At which share of Mo replaced by W does the lattice parameter b of MoTe2 (single layer) reach 6.3451 Å, within 0.0004 Å? Calculations with PET-OMat-S in UPET can answer this. Runs were possible at a fixed set of settings only. These were 0, 25, 50, 75 and 100 %.

The first run is at 75 %. It gives 6.3348 Å.

This falls short of the target. A single run cannot show the trend, so we test 100 %. It gives 6.3280 Å.

The value moved away from the target. The next run is at 50 %, in the other direction. The result is 6.3388 Å.

Fitting a straight line to the last two runs gives about 21 %. So the next run is at 25 %. It gives 6.3443 Å.

We keep going the same way, to 0 %. That gives 6.3452 Å.

That is within the tolerance, and the search ends.

Between the runs, interpolation places the exact target of 6.3451 Å at around 2.8 %.